In this exercise I search 11 crystals of space group Cm that contain carbon for a mean nearest-neighbour distance of 1.9257 Å, within 0.0100 Å, calculating one candidate at a time with PET-MAD-S 1.6 in UPET 0.3.1. The mean atomic mass is known for all candidates. The table below shows it.

| candidate | mean atomic mass (u) |
|---|---|
| Si3Ge2PbC2 | 57.59 |
| Si6GeSnC8 | 28.50 |
| Si4Ge4SnC | 53.36 |
| Si5Ge4PbC2 | 55.18 |
| Zr3W3C5 | 80.48 |
| TaNb2W3C5 | 88.94 |
| Si5GeC2 | 29.63 |
| Si4GeC5 | 24.50 |
| Si3Ge2SnC2 | 46.53 |
| Si2GeC | 35.20 |
| ZrHf5CN5 | 88.81 |

To pick candidates, I rely on what earlier results show for crystals of space group Cm that contain carbon: those with a higher mean atomic mass mostly have a larger mean nearest-neighbour distance.

I start with Si4GeC5. The calculation gives 1.8923 Å. Since the value is too low, I move to Si5GeC2, whose mean atomic mass is higher at 29.63 u. The result is 1.9255 Å. With this result I have found the crystal I was looking for.